The aim is to find the pressure that brings the change in volume per atom of GeSn (zinc blende) to −2.03 %, within 0.30 %. We answer this with GFN1-xTB in tblite. The available settings are limited to 1.5, 3, 4.5 and 6 GPa.

Our starting point is 3 GPa, with a result of −4.12 %. This is too low, and a single run does not show which way to go, so we add a run at 1.5 GPa. It gives −2.18 %. This value is within the tolerance, which ends the search.